**Tuning the band gap of SrCaTi2O6 (I-42m) through the shear strain between [100] and [001]**

The task is to find the shear strain between [100] and [001] at which SrCaTi2O6 (I-42m) has a band gap of 4.141 eV, within 0.002 eV. Calculations with B3LYP, run in the unnamed code, provide the answer. Before these calculations, the crystal structures were relaxed with PBEsol. The available runs cover 0, +1.5, +3 and +4.5 % and nothing in between.

A first run at 0 % returns 4.055 eV. The search began at one boundary of the settings, where the value proved too low. Moving to the only side left, it tries +1.5 % and finds 4.119 eV. The result is closer, but not yet at the target, so we continue to +3 % and get 4.138 eV. The direction was right, but the step was too short. A run at +4.5 %, further along, yields 4.142 eV. This result falls inside the tolerance, and the search stops here.

The table below lists every run described above, in the order in which it was made.

```
strain (%)  band gap (eV)
0                   4.055
1.5                 4.119
3                   4.138
4.5                 4.142
```